Aim: find the pressure at which TiNiSi4 (P2/c) has a lattice parameter a of 5.5970 Å (tolerance 0.0200 Å). Method: PBEsol, run in VASP. Only 0, 2.5, 5 and 10 GPa can be run, and nothing else is available.

First run at 10 GPa: 5.5569 Å. 2.5 GPa next, because the value is too low and pressure usually shortens the lattice parameters. Result: 5.6878 Å. Between 2.5 GPa and 10 GPa the target must be crossed, so 5 GPa next. Result: 5.6420 Å. Result: no setting found. 5 GPa and 10 GPa bracket the target of 5.5970 Å but both miss it by more than the tolerance, and no setting lies between them. Best is 10 GPa (5.5569 Å). Linear estimate for the target: about 7.6 GPa.